At what pressure does the minimum direct gap of YAgO2 (P6_3/mmc) reach 6.35 eV, within 0.01 eV? We answer this with SOGGA11-X calculations in VASP. The geometries were taken from a preceding relaxation with r2SCAN. Runs are limited to 0, 4, 8, 12 and 16 GPa, and no intermediate settings are available.

We begin at 0 GPa, which gives 6.46 eV. A value that is too high at the outermost setting leaves only one direction for the search. The next run therefore used 8 GPa, and the value obtained was 6.39 eV. From the last two runs, a linear estimate puts the target at roughly 12.6 GPa. The run at 12 GPa, the nearest available setting, gives 6.35 eV. This lies within the tolerance, and the search is complete after three runs in total.